Setting the lattice parameter c of Si (C2/m) by varying the share of Si replaced by Ga

Which share of Si replaced by Ga gives Si (C2/m) a lattice parameter c of 6.343 Å, within 0.002 Å? We address this with r2SCAN calculations in GPAW. Calculations are available only at 0, 3.12, 6.25 and 12.5 %.

We begin with 3.12 %, which gives 6.348 Å. This value is too high. One run does not show the direction, so we try 6.25 %. It gives 6.378 Å.

The previous step increased the distance to the target. We therefore try 0 % on the other side. The result is 6.343 Å. This agrees with the target within the tolerance, and the search ends.